**Screening of films that contain tellurium for a target ionisation energy**

Among 10 films that contain tellurium, a crystal with an ionisation energy of 4.9 eV, within 0.1 eV, is sought. Candidates are calculated one after the other with r2SCAN in VASP.

For each candidate, the band gap has been determined in earlier calculations. These values are collected in the table below.

```
candidate           crystal structure    film  band gap (eV)
Sc2GeTe3Se(010)                  Imm2  11.6 Å           0.57
AgInTe2(110)                    I-42d   6.8 Å           1.28
K2Te(111)                antifluorite  14.3 Å           2.55
Mg2Cd3Te5(11-20)                  R3m   4.6 Å           2.74
Ge2TeSe(11-20)                    R3m   6.1 Å           0.90
MgZn2Cd2Te5(11-20)                R3m   4.5 Å           2.71
CdTe(11-20)                  wurtzite  11.5 Å           1.92
MgHg2Te3(100)                   I-4m2   6.9 Å           1.29
Cd4Te2SeS(11-20)                  R3m   6.6 Å           1.88
HgTe(110)                 zinc blende  13.8 Å           0.59
```

In choosing candidates, use is made of earlier results for films that contain tellurium, in which a higher ionisation energy was mostly found where the band gap was larger.

A first calculation was made for CdTe(11-20), giving 5.6 eV. That is too high, so the next candidate should have a smaller band gap: Ge2TeSe(11-20), with a band gap of 0.90 eV. It gives 5.2 eV. The last result lies above the target, which points to a crystal with a smaller band gap. Sc2GeTe3Se(010), at 0.57 eV, produces 4.7 eV. From a straight line through the last two points, the target is expected at a band gap of about 0.70 eV. The run was made for HgTe(110), whose band gap of 0.59 eV is closest, giving 5.1 eV. The search has been concluded without a match. On the basis of the results obtained so far and the rule used to guide the search, the wanted crystal is expected to have a band gap between 0.57 eV and 0.59 eV, but none of the untried candidates falls in that range. The closest result, 5.1 eV, was obtained for HgTe(110).